Finding the biaxial strain in the (0001) plane that gives MnTl4SnF12 (R-3m) a target volume per atom

I look for the biaxial strain in the (0001) plane at which the volume per atom of MnTl4SnF12 (R-3m) comes to 17.303 Å³, within 0.010 Å³, using r2SCAN in VASP. Only the settings -1, -0.5, 0, +0.5 and +1 % can be calculated here.

I start at 0 %, which gives 17.369 Å³. The value so far is too high. Since stretching a crystal usually gives it more volume, I moved to -1 %, which gave 17.221 Å³. From a straight line through the last two points, the target should lie at about -0.45 %. The closest setting I can use is -0.5 %, and it gives 17.302 Å³. This is within the tolerance, so I stopped after three runs.